In this exercise, we look for the biaxial strain in the (110) plane at which Nb3Ge (Pm-3n) has a volume per atom of 17.66 Å³, to within 0.04 Å³. The calculations use PET-OMat-S in UPET. You can only run the calculation at the following settings: -2, -1, 0, +1 and +2 %.

Starting at 0 %, we obtain 17.29 Å³. So far the value is too low. Since stretching a crystal usually gives it more volume, the next run uses +2 %, which gives 17.65 Å³. With 17.65 Å³ at +2 %, the target of 17.66 Å³ is met after two runs.